Finding a target effective hole mass among crystals of three elements

Using r2SCAN in GPAW, the effective hole mass was calculated for one candidate at a time, to find which of 9 crystals of three elements reaches 2.1 mₑ, within 0.1 mₑ.

Earlier calculations give the following values of minimum direct gap for the candidates.

```
candidate     structure  minimum direct gap (eV)
Zn5HgS6            P3m1                     1.43
Si4Ge5Sn             Cm                     0.80
TiZnCl6             R-3                     2.25
AlBAs2       I2_12_12_1                     1.22
LiAlSn     half-Heusler                     1.52
YIn4N5             I4/m                     1.23
NaBBr4             Cmcm                     4.88
RbAuSe             Cmcm                     2.39
ZnCd2Se3          I-4m2                     1.18
```

Earlier results for crystals of three elements show that those with a larger minimum direct gap mostly have a larger effective hole mass. This guides the choice of the next candidate. A first calculation for LiAlSn yields an effective hole mass of 0.1 mₑ. Too low, so we looked for a larger minimum direct gap. The choice is NaBBr4, whose minimum direct gap is 4.88 eV, and the result is 2.3 mₑ. The result lies above the target. We therefore moved to a smaller minimum direct gap and tried RbAuSe (2.39 eV), which gives 0.8 mₑ. After three runs, the search stops without a match. Going by the results so far and the rule that guided the search, the crystal we want should have a minimum direct gap between 2.39 eV and 4.88 eV, but none of the candidates not yet computed falls in that range. The closest result came from NaBBr4, at 2.3 mₑ.